## Selecting among crystals of space group R-3m by maximum zone-centre phonon frequency without LO shift

We search 11 crystals of space group R-3m for a maximum zone-centre phonon frequency without LO shift of 269.48 cm⁻¹, allowing 30.00 cm⁻¹. One candidate at a time is calculated with PET-MAD-S 1.6 in UPET. Each candidate comes with its mean atomic mass, which is already known:

| candidate | mean atomic mass (u) |
|---|---|
| Zn2Au3 | 144 |
| CdPbSe2 | 119 |
| AgHF2 | 37 |
| SnPb6Se7 | 137 |
| RuMoN2 | 56 |
| TaSiC2 | 58 |
| YScN2 | 40 |
| Zr2Mo2C3N | 53 |
| Sc6InN7 | 34 |
| Sc2GeS | 49 |
| CaGa2Sb2 | 85 |

Earlier results for crystals of space group R-3m show that those with a higher mean atomic mass mostly have a lower maximum zone-centre phonon frequency without LO shift. This guides the choice of the next candidate. We start with RuMoN2 and obtain 731.13 cm⁻¹. This is too high, so the next candidate has a higher mean atomic mass: CdPbSe2, at 119 u. It gives 155.58 cm⁻¹. The result is too low. With a lower mean atomic mass of 85 u, CaGa2Sb2 is next and gives 254.83 cm⁻¹. This is the crystal sought. It was found after three runs.